The question is which of 14 crystals of three elements reaches an effective hole mass of 0.64 mₑ, to within 0.02 mₑ. Each candidate is calculated separately with RPBE+D3, using VASP. The following table gives the band gap of the candidates, taken from earlier calculations.

| candidate | structure | band gap (eV) |
|---|---|---|
| AlB3As4 | P-43m | 0.88 |
| AlInP2 | Pmn2_1 | 1.55 |
| Al4SbAs3 | P3m1 | 0.66 |
| InAlN2 | Pmn2_1 | 1.01 |
| MgZn2O3 | I-4m2 | 1.48 |
| Al4SeS3 | P-3m1 | 1.38 |
| Bi2SeS2 | P2/m | 0.55 |
| GaBP2 | P-4m2 | 0.43 |
| AlInAs2 | Pmn2_1 | 0.61 |
| Al2TeSe | R3m | 1.16 |
| InAlSb2 | Pmn2_1 | 0.40 |
| Al4SeS3 | P-6m2 | 1.38 |
| In2SeS | Pmn2_1 | 0.99 |
| Ga3AlAs4 | Amm2 | 0.66 |

To decide which candidate to try, we use what is known about crystals of three elements. Earlier results show that those with a larger band gap mostly have a larger effective hole mass.

We start with In2SeS, which gives 0.43 mₑ. The value is short of the target, so a crystal with a larger band gap comes next. For Al4SeS3 (P-3m1), with 1.38 eV, the result is 0.65 mₑ. The result lies within the tolerance around the target, which makes this crystal the answer to the search.